LiGaSiO4 (C2/m): the pressure required for a specified mean nearest-neighbour distance

The question addressed here was at which pressure the mean nearest-neighbour distance of LiGaSiO4 (C2/m) would equal 1.711 Å to within 0.001 Å. It was answered with PET-MAD-S 1.6+D3(BJ) calculations in UPET. The grid of settings comprised 0, 4, 8 and 12 GPa only.

A first calculation was made at 0 GPa and gave 1.725 Å. The result was too high. It is known that pressure usually brings the atoms closer together. The search therefore moved to 4 GPa, and this run gave 1.717 Å. The straight line through the previous two runs crossed the target at about 7.0 GPa. At 8 GPa, the setting nearest to this, the value was 1.710 Å. This was within the tolerance, and the search ended.